What thickness of a film with (110) faces puts the minimum direct gap of InCuSe2 (I-42d) at 0.60 eV? Within 0.04 eV is good enough. We try settings one by one with revPBE+D3 in GPAW. Before these runs, the structures had already been relaxed, using PBEsol. The choices are 4.1, 6.1, 8.2 and 10.2 Å. Those are the only settings we can run.

Start with 4.1 Å. It comes out at 1.36 eV.

Too high at the extreme setting. So we can drop that end and look only the other way. 8.2 Å is next. The result is 0.73 eV.

The value moved toward the target but stopped short. So we try 10.2 Å, further along. It gives 0.62 eV.

That is within the tolerance. We stop here.